The task was to find a crystal with an effective electron mass of 1.733 mₑ, within 0.070 mₑ, among 10 crystals that contain germanium. Calculations used r2SCAN in VASP, one crystal after another. Earlier work had computed the band gap for all candidates. The values follow.

| candidate | band gap (eV) |
|---|---|
| Ga4GeSb2Te (Fmm2) | 0.376 |
| Ge2SnN4 (P2_1/m) | 1.603 |
| SiGeSn2O8 (I-4m2) | 2.467 |
| MgCdGe2As4 (I-4) | 0.705 |
| Si5Ge7N16 (P1) | 3.796 |
| ZrHf2GeO8 (Cmmm) | 3.039 |
| Ge5Te4S (Cm) | 0.600 |
| K2GeSnCl6 (Pm) | 3.422 |
| Si3Ge2 (R3m) | 0.625 |
| Cs2GeSnCl6 (Pm) | 3.840 |

Among crystals that contain germanium, a larger band gap had mostly gone with a larger effective electron mass in earlier results. We used this to choose. The search began with Ga4GeSb2Te, which gave 0.028 mₑ. This was too low. We picked Cs2GeSnCl6, with a larger band gap of 3.840 eV. The result was 1.986 mₑ. Fitting a straight line to the last two results gave a band gap of about 3.392 eV. The next run was on K2GeSnCl6, with 3.422 eV. The value was 1.708 mₑ. This crystal met the target of 1.733 mₑ. The search ended.